A target band gap among crystals of two elements

The question is which of 11 crystals of two elements has a band gap of 3.04 eV, within 0.20 eV. We calculate the band gap with HSE06 in the unnamed plane-wave code, one candidate at a time. What we already know for every candidate is the mean atomic mass, listed here.

| candidate | mean atomic mass (u) |
|---|---|
| CdSe (wurtzite) | 95.69 |
| Si3Sn (P-4m2) | 50.74 |
| PbS (WC type) | 119.63 |
| GaP (R-3m) | 50.35 |
| LiF (zinc blende) | 12.97 |
| MgS (zinc blende) | 28.18 |
| K2Te (antifluorite) | 68.60 |
| SrTe (P6_3/mmc) | 107.61 |
| CdS (wurtzite) | 72.23 |
| Ga2O3 (corundum) | 37.49 |
| BP (zinc blende) | 20.89 |

The choice is guided by earlier results for crystals of two elements, in which a higher mean atomic mass mostly came with a smaller band gap. So we try CdSe first, and the band gap is 1.55 eV. The value is below the target, so we move to CdS, with its lower mean atomic mass of 72.23 u. It gives 2.19 eV. The linear estimate says a mean atomic mass of about 41.07 u. The best match left is Ga2O3, with 37.49 u, and it comes out at 4.64 eV. A linear estimate from the last two results points to a mean atomic mass of roughly 60.18 u. So we take K2Te, whose mean atomic mass is 68.60 u, and get 2.96 eV. So this crystal is the match, and the search ends after four runs.